At which pressure does the mean nearest-neighbour distance of HgF2 (fluorite) reach 2.4383 Å, within 0.0020 Å? Calculations with MACE-MPA-0 in MACE 0.3.16 are used to find it. Runs are possible at 0, 1.5, 3 and 6 GPa only.

Starting at 0 GPa gives 2.4554 Å. Value too high. The correction follows from the fact that pressure usually brings the atoms closer together, so 3 GPa is run next and gives 2.4312 Å. A straight line through the last two runs reaches the target at about 2.1 GPa. The nearest available setting is 1.5 GPa, which gives 2.4429 Å. Result: no setting within tolerance. Best available is 1.5 GPa at 2.4429 Å. The target of 2.4383 Å falls between 1.5 GPa and 3 GPa, and a linear fit between them gives about 2.1 GPa.